There are 14 sheets that contain sulfur to choose from, and the aim is a minimum direct gap of 1.224 eV, within 0.070 eV. Each candidate's minimum direct gap is computed separately at the PBE+D3(BJ) level in the unnamed code.

The table below lists the mean nearest-neighbour distance of each candidate, taken from calculations carried out previously.

```
candidate              form  mean nearest-neighbour distance (Å)
Hf2Se3S            3 layers                                2.613
AlGa2In3Se3S3  single layer                                2.491
NbReMoS6           3 layers                                2.400
HfPt2S6            2 layers                                2.413
Li3AlGa2S6     single layer                                2.328
Hf3Se2S4       single layer                                2.566
Ga6TeSe3S2         2 layers                                2.440
Pt3Se4S2           2 layers                                2.450
WMoS4              3 layers                                2.403
ZrHf2TiS8          2 layers                                2.495
MoSeS              5 layers                                2.440
HgSO4              2 layers                                1.607
Ga2SeS         single layer                                2.379
Sb4Te2SeS3         3 layers                                2.782
```

Which candidate to try is decided with reference to sheets that contain sulfur, for which earlier work shows that a larger mean nearest-neighbour distance is mostly accompanied by a smaller minimum direct gap. We begin with ZrHf2TiS8, which gives 0.583 eV. The next candidate, Li3AlGa2S6, has a smaller mean nearest-neighbour distance, namely 2.328 Å, since the last result was too low. Its value is 2.749 eV. Of the candidates not yet calculated, Pt3Se4S2, with a mean nearest-neighbour distance of 2.450 Å, lies nearest to the linear estimate of 2.446 Å. It gives 0.476 eV. Joining the last two results by a straight line suggests a mean nearest-neighbour distance near 2.410 Å. Among those left, HfPt2S6 (2.413 Å) is the nearest and gives 1.288 eV. This crystal therefore meets the requirement, and the search is complete.